Task: find the biaxial strain in its plane at which the film height of GaSe (single layer) reaches 4.645 Å, within 0.007 Å. Calculations use PBEsol in Quantum ESPRESSO 7.5. No settings other than 0, +1, +2 and +4 % can be run.

Starting at 0 %, the result is 4.780 Å. Setting +2 % was chosen next. The first run, at the end of the available range, had given a value above the target, which leaves only settings on one side. The run with +2 % gives 4.712 Å. A straight line through the last two runs reaches the target at about +4.0 %. The nearest available setting, +4 %, gives 4.644 Å. That meets the target of 4.645 Å within the set tolerance, so no further runs are needed.